Question: at which biaxial strain in the (001) plane does the mean nearest-neighbour distance of PtIrSi2 (Pmn2_1) reach 2.4120 Å, within 0.0008 Å? Answered by calculations with PET-OMat-S in UPET. Only the following settings are open for runs: -2, -1, 0, +1 and +2 %.

Run 1, at 0 %, gives 2.4198 Å.

Current value: too high. Since stretching a crystal usually moves its atoms apart, the next setting is −2 %. Result: 2.4122 Å.

The target was 2.4120 Å, and this result is within tolerance. Done.